Using UPET and PET-OMAD-S, we search for the share of O replaced by N at which SrRuO3 (Cmcm) reaches a lattice parameter c of 7.4461 Å within 0.0020 Å. Calculations are available only at the following settings: 0, 5.56, 8.33 and 16.67 %.

The first run, at 16.67 %, gives 7.4615 Å. Here the first result is too high, and it came from an extreme setting. That leaves settings on one side only. Taking 5.56 % next, we obtain 7.4344 Å. Fitting a straight line to the last two results puts the target at roughly 10.4 %. Running at 8.33 %, the nearest setting, gives 7.4465 Å. Here the result meets the target within the tolerance, and the search is complete after three runs.